The task is to find out at which biaxial strain in the (010) plane the minimum direct gap of SiGeSn2O8 (Cmmm) equals 1.645 eV, within 0.020 eV, using calculations with WC in FLEUR. Before these calculations, the crystal structures had been relaxed with a different method, PBEsol. The available settings are -1.5, -1, -0.5 and 0 %, and runs can only be done at these values.

The first run, at 0 %, gives 1.393 eV. Here is what we know so far: the first run used the end of the range, and its value is too low. The remaining settings all lie on one side of it. Trying -1 % next, we get 1.652 eV. We have hit the target of 1.645 eV closely enough, so no more runs are needed. In total the search took two runs.